At which biaxial strain in the (0001) plane does the density of Mo2Te3Se (P3m1) come to 8.57 g/cm³? The tolerance is 0.01 g/cm³. To answer this, I ran PET-OMAD-S+D3(BJ) calculations in UPET. We were limited to runs at -2.25, -1.5, -0.75 and 0 %.

At -0.75 %, the first run gives 8.40 g/cm³. So far the result is too low. Since stretching a crystal usually lowers its density, the next setting should be -1.5 %. The run with -1.5 % gives 8.49 g/cm³. The last two runs define a straight line. This line reaches the target at roughly -2.17 %. The run at the nearest setting, -2.25 %, gives 8.57 g/cm³. This result is within the tolerance of the target. The search ends here.